This section searches 11 point defects in crystals that contain arsenic for a change in volume per atom of −0.573 %, with a tolerance of 0.100 %. We compute the change in volume per atom of one candidate after another with GFN1-xTB in tblite. Earlier calculations give the distance to the site's neighbours of each candidate, as the following table lists.

| candidate | crystal structure | defect | mean distance to neighbours (Å) |
|---|---|---|---|
| Al3Ga2As5 | R3m | Sn-doped, cell of 30 atoms | 2.68 |
| GaAs | Pa-3 | Be-doped, cell of 64 atoms | 2.36 |
| Al2GaAs3 | Imm2 | 25% Si | 2.33 |
| AlGaAsP | Pmm2 | Hg-doped, cell of 32 atoms | 2.66 |
| Al2Ga2As3P | P-4m2 | Si-doped, +0.5% biaxial strain in the (001) plane, cell of 32 atoms | 2.35 |
| Al5AsP4 | I-4m2 | Sb-doped, cell of 30 atoms | 2.59 |
| GaInAsP | P3m1 | 25% Hg | 2.58 |
| B5As2N3 | R3m | 25% Sn | 2.38 |
| Al2Ga3As5 | R3m | Zn-doped, cell of 30 atoms | 2.54 |
| AlGa4As5 | I-4 | Sn-doped, cell of 40 atoms | 2.70 |
| Al2AsP | P3m1 | Se-doped, cell of 48 atoms | 2.52 |

Within point defects in crystals that contain arsenic, a crystal with a larger distance to the site's neighbours mostly also has a larger change in volume per atom, according to earlier results. The choice of the next candidate rests on this.

A first calculation, for Sn-doped Al3Ga2As5, returns 1.923 %. The value lies above the target. We therefore choose B5As2N3 with 25% Sn, with a smaller distance to the site's neighbours of 2.38 Å, and obtain 1.647 %. We are above the target and move to Al2GaAs3 with 25% Si, whose distance to the site's neighbours of 2.33 Å is smaller. This gives −0.540 %. This crystal matches the target −0.573 % and ends the search after three runs.